For TiAl2Ni (Pmc2_1), we look for the biaxial strain in the (100) plane at which the mean nearest-neighbour distance equals 2.6581 Å to within 0.0003 Å. Each run uses PBE in the unnamed plane-wave code. Runs are possible only at 0, +1, +2 and +3 %, so the answer is limited to these settings.

We start at 0 % and obtain 2.6495 Å. So far the result is too low. It is known that stretching a crystal usually moves its atoms apart. This points to +1 % as the next setting, which yields 2.6540 Å. A linear estimate from the last two runs puts the target near +1.9 %. We run at +2 %, the closest available setting, and obtain 2.6573 Å. Right direction, not far enough: we move on to +3 % and obtain 2.6588 Å. Neither +2 % nor +3 % meets the tolerance, although the target of 2.6581 Å lies between their results and the two settings are neighbours. The closest result is 2.6588 Å, from +3 %. Drawing a straight line between both results gives about +2.5 % for the target.